The question is which of 12 point defects in crystals that contain germanium has a maximum gap near the Fermi level of 0.74 eV, within 0.10 eV. I calculated the maximum gap near the Fermi level for one candidate at a time, with PBE in Quantum ESPRESSO 7.5.

Earlier calculations give the distance to the site's neighbours of each candidate. Here they are:

| candidate | crystal structure | defect | mean distance to neighbours (Å) |
|---|---|---|---|
| Ge3N4 | P6_3/m | Si-doped, cell of 28 atoms | 1.7613 |
| Hf2NiPtGe2 | P-4m2 | Au-doped, cell of 24 atoms | 2.7040 |
| NaLiSi2Ge2N6 | Cm | 16.7% C | 1.8789 |
| RbKAl2Ge2O8 | P3 | 4.17% H | 1.8661 |
| Si2GeN4 | Pm | 25% Sb | 2.0869 |
| SiGe5N8 | Pm | Ga-doped, cell of 28 atoms | 1.8892 |
| GeSn3O8 | Immm | Ta-doped, cell of 24 atoms | 2.0137 |
| Si5GeN8 | I-4 | Al-doped, cell of 28 atoms | 1.8938 |
| Si3Ge | R-3m | Sb-doped, cell of 32 atoms | 2.5814 |
| SiGe | zinc blende | In-doped, cell of 54 atoms | 2.5785 |
| SiGeN2O | Cm | Al-doped, cell of 30 atoms | 1.8312 |
| HfTiGe2O8 | Cmmm | Ta-doped, cell of 24 atoms | 2.0020 |

For point defects in crystals that contain germanium, earlier results link the two properties in opposite directions. Those with a larger distance to the site's neighbours mostly have a smaller maximum gap near the Fermi level. I picked candidates on that basis.

The search began with Sb-doped Si3Ge. That gives 0.48 eV. That is too low. So the next candidate has a smaller distance to the site's neighbours: In-doped SiGe, at 2.5785 Å. It gives 0.44 eV. The rule of thumb doesn't hold for In-doped SiGe. Its result moved away from the target, so distance to the site's neighbours is not the whole story. Since the value is too low, Si2GeN4 with 25% Sb is chosen next for its smaller distance to the site's neighbours, 2.0869 Å. It gives 0.73 eV. That settles it, after three runs in total.